The search covers 11 crystals of space group P-3m1. Sought: an elastic constant C11 of 54.3 GPa within 10.0 GPa, calculated with PBEsol in VASP, one candidate per run.

Volume per atom of each candidate, from earlier calculations:

| candidate | volume per atom (Å³) |
|---|---|
| Li2HfN2 | 9.75 |
| LiSbTe2 | 27.44 |
| CaSn2Sb2 | 30.95 |
| WMo3N4 | 9.84 |
| SrCa2Se3 | 26.81 |
| FeNiSe2 | 14.30 |
| BaSr2O3 | 18.11 |
| PdPtTe4 | 24.09 |
| Rb2GeF6 | 15.66 |
| CuAgSn2 | 20.33 |
| Zn2CdSb2 | 23.37 |

The choice of candidate relies on earlier results for crystals of space group P-3m1, in which a larger volume per atom mostly came with a lower elastic constant C11.

The first candidate, LiSbTe2, gives 67.8 GPa.

Since the value is above the target, CaSn2Sb2 follows, with its larger volume per atom of 30.95 Å³. It gives 59.8 GPa.

This crystal meets the target within tolerance, found after two runs. End of search.